This section searches 13 crystals that contain gallium for a band gap of 1.584 eV, within 0.090 eV. Each candidate is calculated in turn with r2SCAN in VASP 6.6.1. Before these calculations, all structures were relaxed with PBE. The mean atomic mass is known for all candidates. The table lists it.

```
candidate     structure  mean atomic mass (u)
GaAgSeS      I2_12_12_1                    72
GaHO2            Pmn2_1                    26
GaAuO3             C2/c                    63
AlGa4P5             R3m                    46
Ga4InN5             R3m                    46
LuGa2Pd            Cmmm                   105
GaIn2As3           P3m1                    87
YAl2Ga2N5            Cm                    35
Ga2Ge2Te5            Cm                   103
Ti2GaAs3          P-6m2                    65
InGaZnO4            R3m                    45
Al2Ga2SbAs3          Cm                    67
Li2GaPTe         P4/mmm                    48
```

For crystals that contain gallium, earlier results link mean atomic mass and band gap. A higher value of one mostly comes with a lower value of the other. The choice of candidates follows this. A first calculation for Al2Ga2SbAs3 yields a band gap of 0.949 eV. The result is too low. So the search turns to a lower mean atomic mass. The choice is Li2GaPTe, at 48 u. Its result is 0.000 eV. The value for Li2GaPTe moved away from the target. This shows that the mean atomic mass is only part of the picture. The search proceeds. Since the value is too low, GaHO2 is tried next for its lower mean atomic mass of 26 u. It gives 3.631 eV. By a straight line through the last two points, the target lies near a mean atomic mass of 38 u. Of the candidates left, YAl2Ga2N5 is closest, with 35 u. It yields 2.311 eV. A linear estimate from the last two results gives a mean atomic mass of about 40 u. The closest remaining candidate is InGaZnO4, with 45 u. Its result is 1.557 eV. This is within the tolerance. This crystal is the one sought.